Here the pressure is varied until the mean nearest-neighbour distance of WMo (R-3m) lies within 0.001 Å of 2.708 Å. Every run uses PBE and the program VASP. Runs are available at 0, 3, 6 and 9 GPa only, so the answer must be sought among these settings.

The opening run is made at 0 GPa, and it returns 2.726 Å.
As the current value is too high and pressure usually brings the atoms closer together, the search moves to 3 GPa. This gives 2.717 Å.
A linear estimate from the last two runs puts the target at roughly 6.0 GPa. The nearest setting we can use is 6 GPa, and there the result is 2.709 Å.
This meets the target of 2.708 Å within the tolerance, and the search ends after three runs.